# Finding the strain along [010] under uniaxial stress that gives TaNbCN (Pmm2) a wanted volume per atom

We want the volume per atom of TaNbCN (Pmm2) to be 11.24 Å³, within 0.01 Å³, and vary the strain along [010] under uniaxial stress to get there. The calculations use PBE in CP2K. Possible runs are restricted to the settings 0, +1, +2 and +3 %.

The first run, at 0 %, gives 11.17 Å³. So far the result is too low. From physics we know that stretching a crystal usually gives it more volume. Following that, the next run is at +2 %, which gives 11.30 Å³. From the last two results, a straight line meets the target at roughly +1.1 %. The run at +1 %, the closest available, gives 11.24 Å³. With this, the target 11.24 Å³ is met within the tolerance. The search is complete.